The aim is to find, among 11 crystals that contain indium, one whose minimum optical phonon frequency is 45 cm⁻¹ to within 3 cm⁻¹. Each candidate is calculated in turn with PBEsol, using VASP. We already have the bulk modulus for all candidates from earlier calculations. Here they are:

\begin{tabular}{lrr}
\hline
candidate & structure & bulk modulus (GPa) \\
\hline
Na2InAgO2 & I4mm & 40.3 \\
PaInRu2 & Heusler & 191.0 \\
InBP2 & R3m & 86.2 \\
MgZrInIr & F-43m & 142.2 \\
YSc2InN4 & R-3m & 191.4 \\
InAg3 & Pmm2 & 102.2 \\
InCu2Au & P3m1 & 118.5 \\
In2CdS4 & spinel & 72.5 \\
ZrInAu2 & Heusler & 143.3 \\
Y3Al2InN6 & P31m & 133.2 \\
Al3In2P5 & R3m & 77.8 \\
\hline
\end{tabular}

To pick the next candidate, it helps that in earlier results for crystals that contain indium, those with a higher bulk modulus mostly had a higher minimum optical phonon frequency.

We start with Y3Al2InN6, which gives a minimum optical phonon frequency of 116 cm⁻¹. The result is too high, so the next bulk modulus should be lower. Na2InAgO2 has 40.3 GPa. It gives 34 cm⁻¹. That is too low, so a crystal with a higher bulk modulus is next: In2CdS4, whose bulk modulus is 72.5 GPa. It gives 46 cm⁻¹. So this is the one, and no further candidates need checking.